Setting the volume per atom of MgAl2GeC (P3m1) by pressure

At what pressure does the volume per atom of MgAl2GeC (P3m1) reach 14.582 Å³, within 0.040 Å³? We answer this with r2SCAN calculations in GPAW. The settings open to us are limited to 0, 1.5, 3, 4.5 and 6 GPa.

Starting at 0 GPa, we obtain 15.459 Å³. So far the result is too high, and pressure lowers the volume per atom. That points to 1.5 GPa, which gives 15.207 Å³.

The result moved towards the target without reaching it. Going further, to 3 GPa, gives 14.976 Å³. Linearly, the target should lie near 5.6 GPa. The closest setting available is 6 GPa, and it gives 14.564 Å³. That is within the tolerance of the target, so the search stops here.

The full sequence of runs is set out below in the order in which they were made.

| pressure (GPa) | volume per atom (Å³) |
|---|---|
| 0 | 15.459 |
| 1.5 | 15.207 |
| 3 | 14.976 |
| 6 | 14.564 |